## Finding the pressure at which ScInN2 (P4/mmm) reaches a target mean nearest-neighbour distance

The question addressed is which pressure gives ScInN2 (P4/mmm) a mean nearest-neighbour distance of 2.2702 Å to within 0.0008 Å. The answer comes from a series of r2SCAN+rVV10 calculations in VASP. Runs are possible only at the following settings: 0, 1.5, 3 and 4.5 GPa.

At 0 GPa, the starting point, the result is 2.2854 Å. It is known that pressure usually brings the atoms closer together. With the value so far too high, the workflow continues on the side this indicates and calculates 3 GPa, which yields 2.2748 Å. From the last two points, a linear estimate places the target at roughly 4.3 GPa. The run at 4.5 GPa, the closest setting on offer, returns 2.2697 Å. Since the result falls inside the tolerance, the search is complete after three runs.

The following table gathers the runs from the preceding steps, kept in the order in which they were made.

```
pressure (GPa),mean nearest-neighbour distance (Å)
0,2.2854
3,2.2748
4.5,2.2697
```